Problem: find the biaxial strain in the (001) plane for which the mean nearest-neighbour distance of ZrTiSi2 (Pmc2_1) is 2.5461 Å, within 0.0040 Å. Method: calculations with PBEsol, carried out in VASP. The available settings are -2.4, -1.2, 0, +1.2 and +2.4 %, and no other values can be run.

At 0 %, the first calculation gives 2.5288 Å. The value so far is too low. Since stretching a crystal usually moves its atoms apart, the next setting to try is +1.2 %, which gives 2.5456 Å. This is within the tolerance of the target, so the search ends here.